# Target minimum direct gap of Ga2TeSe (R3m): determination of the required biaxial strain in the (0001) plane

For Ga2TeSe (R3m), the biaxial strain in the (0001) plane giving a minimum direct gap of 0.529 eV within 0.020 eV is located with PBE+D3(BJ) calculations in VASP. The settings available for runs are limited to -2.25, -1.5, -0.75 and 0 %.

At 0 %, a value of 0.280 eV is obtained. With the end of the range already tried and found too low, the remaining settings all lay on one side. Of these, -0.75 % was chosen next. It gave 0.391 eV.

A linear estimate from the last two runs puts the target near -1.68 %. At -1.5 %, the closest setting available, 0.535 eV is obtained. Since the target is reached within the tolerance, the search is complete.